For TiRuS4 (Cmmm), we want a volume per atom of 17.92 Å³ (within 0.08 Å³) and ask which pressure gives it. Calculations with PET-OMat-S in UPET were used to find out. Our choice was restricted to the settings we could actually run, which were 0, 2.5, 5, 7.5 and 10 GPa.

At 0 GPa, the result is 18.70 Å³.

So far the value is too high. We know that pressure lowers the volume per atom, so the next step was 5 GPa, which gave 17.86 Å³.

That is within the tolerance, so the search stops here.

If we interpolate between our runs, the value would be exactly 17.92 Å³ at roughly 4.64 GPa.